The aim of this part of the work was to locate the share of In replaced by Ga for which the density of In2SeS (P-6m2) equals 4.527 g/cm³ within a tolerance of 0.030 g/cm³. The calculations were carried out with PET-OMat-S+D3(BJ) in UPET. Since runs are possible only at 0, 25, 50, 75 and 100 %, the answer is restricted to these values.

Starting at 25 %, we obtain 4.956 g/cm³.
Being too high, this result called for a second run to establish the direction of change. At 0 %, we obtain 5.076 g/cm³.
The previous step took the value further from the target, and the next calculation was therefore made at 75 %, on the other side. It yields 4.688 g/cm³.
The direction of the last step was correct, but its size was insufficient. A run further along, at 100 %, gives 4.514 g/cm³.
The result is thus within the tolerance, and the search concluded after four runs in total.
Interpolation between the existing runs indicates that exactly 4.527 g/cm³ corresponds to a setting of about 98.1 %.